We search 13 crystals of three elements for an effective electron mass of 0.45 mₑ, within 0.03 mₑ, running PBEsol in the unnamed code for one candidate at a time.

The table below lists the band gap for each candidate, taken from earlier calculations.

```
candidate  structure  band gap (eV)
CaZn3O4          R3m            1.0
TlAgSe          Pnma            0.4
CaMg2Sb2       P-3m1            0.7
Li2SO4        P2_1/c            6.1
ZnCdTe2        P-4m2            0.8
Zn4Te3Se       P-43m            1.0
BaMnF6          R-3m            2.3
CaMg3C8         Immm            1.8
Mg3Zn2S5      I4/mmm            0.6
GeSnO4        P6_3mc            2.0
ZrHf3O8         P2/m            3.8
SiSn3O8           C2            1.3
Si3SnO8           P2            3.7
```

We choose candidates with one rule in mind: in earlier results for crystals of three elements, those with a larger band gap mostly had a larger effective electron mass.

First up is CaMg2Sb2, which gives 0.30 mₑ. That's too low, so next is a crystal with a larger band gap: Zn4Te3Se, at 1.0 eV. It gives 0.09 mₑ. The rule of thumb fails for Zn4Te3Se, whose result moved away from the target. The band gap alone does not settle it, so we keep going. Because the result is too low, SiSn3O8 is calculated next. Its band gap of 1.3 eV is larger, and it yields 0.28 mₑ. The result is below the target, which points to a crystal with a larger band gap. For CaMg3C8, with a band gap of 1.8 eV, the value obtained is 0.45 mₑ. This crystal meets the target, and the search ends after four runs.